**Target volume per atom for ScAlInN3 (P3m1): search over the strain along [0001] under uniaxial stress**

Sought is the strain along [0001] under uniaxial stress at which ScAlInN3 (P3m1) has a volume per atom of 10.528 Å³ (within 0.010 Å³). Calculations with LDA in VASP are used for this. Only the settings 0, +1, +2 and +3 % can be used for the runs.

A starting run at +2 % yields 10.596 Å³. It is known that stretching a crystal usually gives it more volume. With the current value too high, the search was therefore moved to +1 %, which gave 10.529 Å³. Since the tolerance is satisfied, the search stops at this point, after two runs.